The aim of this search is to find the pressure at which the lattice parameter a of LiI (rock salt) reaches 5.88 Å, within 0.02 Å. Each run is a PBE calculation in Quantum ESPRESSO 7.5. Runs are available only at the following settings: 0, 1, 2 and 3 GPa.

The search starts at 0 GPa, where the result is 6.02 Å. So far the value is too high. It is known that pressure usually shortens the lattice parameters, and this points to 1 GPa as the next setting. The run there returns 5.93 Å. A linear estimate from the last two results places the target near 1.6 GPa. The next run is therefore at 2 GPa, the closest setting available, and it gives 5.85 Å. Since 1 GPa and 2 GPa are neighbours among the available settings and their results bracket 5.88 Å without either being within the tolerance, no setting satisfies the search. The best available is 2 GPa, at 5.85 Å. Linear interpolation gives about 1.6 GPa for the target.